Task: find the strain along [110] under uniaxial stress at which the volume per atom of ZrCu (CsCl type) reaches 16.744 Å³, within 0.001 Å³. Calculations with PBEsol in Quantum ESPRESSO 7.5 answer this. Only the following settings are available for runs: -1.6, -0.8, 0, +0.8 and +1.6 %.

A first calculation at 0 % yields 16.741 Å³. The current value is too low, and stretching a crystal usually gives it more volume. The search therefore moves to +0.8 %. The result there is 16.744 Å³. That meets the target within the tolerance. The search stops here after two runs.